At which thickness of a film with (110) faces does the electron affinity of LiAgF2 (I-42d) reach 3.668 eV, within 0.050 eV? To answer this I ran calculations with HSE06@PBE in GPAW. The structures were not relaxed in these calculations but had been relaxed with PBE before. Runs are possible only at the following settings: 3.7, 5.5, 7.3 and 9.2 Å.

The calculation at 9.2 Å, the first of the series, gave 4.192 eV. With the extreme setting of the first run giving too high a result, every remaining candidate lay on a single side of it. Of these, 7.3 Å was tried next, and the calculation returned 3.998 eV. That moved in the right direction but fell short, so the next run was further on, at 5.5 Å, giving 3.651 eV. With this result the target is met within the tolerance, after three runs.